Among 13 crystals that contain aluminium, one with a maximum zone-centre phonon frequency without LO shift of 839.71 cm⁻¹, within 20.00 cm⁻¹, is sought. Candidates are calculated one at a time with PET-MAD-S 1.6 in UPET. Earlier calculations supply the mean nearest-neighbour distance for all candidates, which are listed here.

| candidate | structure | mean nearest-neighbour distance (Å) |
|---|---|---|
| LiAlCd2Se4 | I-42m | 2.48 |
| Li2AlInSe4 | I-4 | 2.46 |
| Al2In2SbAs3 | Pm | 2.54 |
| Al2GaBi3 | P3m1 | 2.76 |
| Ti2Al12WMo | I4/mmm | 2.67 |
| AlGa2BN4 | Cm | 1.74 |
| AlGaAu6F12 | R-3m | 2.03 |
| YAl2GaN4 | P3m1 | 1.94 |
| AlCu2Ag | R-3m | 2.53 |
| ScAl2BSb4 | P3m1 | 2.55 |
| V2Al | I4/mmm | 2.56 |
| AlHgW2O8 | C2/c | 1.88 |
| AlMo3 | Immm | 2.65 |

Earlier results for crystals that contain aluminium show that those with a larger mean nearest-neighbour distance mostly have a lower maximum zone-centre phonon frequency without LO shift, and this guides the choice.

1. First up is Al2In2SbAs3, with a result of 350.77 cm⁻¹.
2. Too low, so the search moves to a smaller mean nearest-neighbour distance. AlGa2BN4, at 1.74 Å, gives 832.97 cm⁻¹.

This crystal meets the target within the tolerance, which ends the search.